Finding the strain along [001] under uniaxial stress that gives CoNi3Pt4Si8 (Pm) a set mean nearest-neighbour distance

We calculate the mean nearest-neighbour distance of CoNi3Pt4Si8 (Pm) with PET-OMat-S in UPET 0.3.1 at several values of the strain along [001] under uniaxial stress until it equals 2.3488 Å within 0.0005 Å. Runs can be made at 0, +0.8, +1.6 and +2.4 % only.

At 0 %: 2.3415 Å.

The value is too low. Since stretching a crystal usually moves its atoms apart, the next setting is +1.6 %, which gives 2.3485 Å. The result is close enough to 2.3488 Å, so the search is complete after two runs.